## Finding the number of layers at which CdI2 (CdI2 type) reaches a given minimum direct gap

Search for the number of layers that brings the minimum direct gap of CdI2 (CdI2 type) to 3.364 eV, within 0.007 eV, using HSE06@PBE calculations in GPAW 26.7.0. Before these runs the structures were relaxed with a different method, PBE+D3(BJ). Only 1, 2, 3 and 4 layers can be run, and nothing else is available.

The first calculation, at 4 layers, comes out at 3.350 eV. A value below the target at the end of the range leaves only one direction open. The run with 3 layers comes next and gives 3.367 eV. This is close enough to 3.364 eV, so the search ends here, after two runs.